Target: density equal to 6.3 g/cm³ within 0.1 g/cm³, among 14 crystals of space group P-4m2. Method AM05, code SIESTA 5.4.2, one candidate per run. The table lists the candidates and their mean atomic mass, which is known in advance.

| candidate | mean atomic mass (u) |
|---|---|
| CdHgS2 | 94.28 |
| CuAgBr2 | 82.81 |
| Rb3K3Au2O2 | 79.96 |
| ScInN2 | 46.95 |
| Be2TeS | 44.42 |
| Rb3K3Ag2O2 | 62.14 |
| AlBP2 | 24.93 |
| Rb3K3Cu2O2 | 53.28 |
| Zr3HfO8 | 48.35 |
| YGaAs2 | 77.12 |
| NaLiHgTe2 | 97.14 |
| YGaP2 | 55.14 |
| Ga2BiAs | 105.84 |
| Si3Ge | 39.22 |

In crystals of space group P-4m2, the mean atomic mass and density have mostly moved together in earlier results: a higher mean atomic mass, a higher density. That is used to pick the next candidate.

Starting with AlBP2, the density comes out as 2.6 g/cm³. That is below target. Next is CuAgBr2, with a higher mean atomic mass of 82.81 u. Result: 5.3 g/cm³. A straight line through the last two results puts the target at a mean atomic mass of about 104.25 u. The closest remaining candidate is Ga2BiAs (105.84 u), which gives 6.3 g/cm³. This crystal meets the target within the tolerance. Total: three runs.